## Finding the strain along [11-20] under uniaxial stress that gives La (hcp) the desired volume per atom

The aim here is to find the strain along [11-20] under uniaxial stress at which the volume per atom of La (hcp) reaches 34.287 Å³ within 0.040 Å³, using PBEsol calculations in VASP 6.6.1. Runs are available at -2.4, -1.2, 0, +1.2 and +2.4 % and at no other settings, which means the setting in question can only be one of these.

The first run, at 0 %, gives 34.474 Å³.

It is known that stretching a crystal usually gives it more volume. With the current value too high, this pointed the search toward -1.2 %, and the run there gave 34.276 Å³.

That is close enough to 34.287 Å³ to fall within the tolerance, and no further runs were needed.

An interpolation between the runs places the exact value of 34.287 Å³ at roughly -1.13 %.